Among crystals that contain indium, a crystal with the wanted formation energy

The question for this entry: which of 12 crystals that contain indium has a formation energy of -0.223 eV/atom, within 0.030 eV/atom? We calculate the formation energy with PET-OMat-S in UPET, one candidate at a time.

From earlier calculations we already know the mean nearest-neighbour distance of every candidate. Here they are:

| candidate | structure | mean nearest-neighbour distance (Å) |
|---|---|---|
| In2WMoAs2 | C2/m | 2.750 |
| InB3N4 | P-43m | 1.718 |
| In2Te5 | I4/m | 2.893 |
| Sc2Al2GaInN6 | P1 | 2.095 |
| ScInN2 | P2/m | 2.281 |
| MnInNiIr | F-43m | 2.690 |
| ZnIn2SeS3 | Cm | 2.433 |
| In2Sn | antifluorite | 3.152 |
| Al2Ga2InAs2P3 | Cm | 2.429 |
| In2TeS | Ima2 | 2.825 |
| Hf4AlInC2 | P-6m2 | 2.472 |
| Al2GaIn2Sb5 | C2 | 2.732 |

Earlier results tell us that for crystals that contain indium, the formation energy is mostly higher when the mean nearest-neighbour distance is larger. That guides the choice here.

We start with ScInN2, which gives -0.815 eV/atom. Too low. The next candidate is In2Te5, with a larger mean nearest-neighbour distance of 2.893 Å, and it gives -0.242 eV/atom. This is within the tolerance, so the search ends with this crystal after two runs.